### Control of the mean nearest-neighbour distance of Ti3NiPd4Si8 (Pm) through the strain along [100] under uniaxial stress

The question here is at which strain along [100] under uniaxial stress the mean nearest-neighbour distance of Ti3NiPd4Si8 (Pm) reaches 2.433 Å, within 0.001 Å. I answered it with PBE calculations in VASP 6.6.1. Only a fixed set of settings could be run, namely -1.5, -1, -0.5 and 0 %.

I began at -0.5 %, which gave 2.436 Å. The last result was too high, and because stretching a crystal usually moves its atoms apart, the following run used -1.5 %. It returned 2.430 Å. A straight line through the last two runs reaches the target at about -1.00 %. The nearest available setting is -1 %, and it gave 2.433 Å. Since this value lies within the tolerance, no further runs were needed, and the search took three runs in total.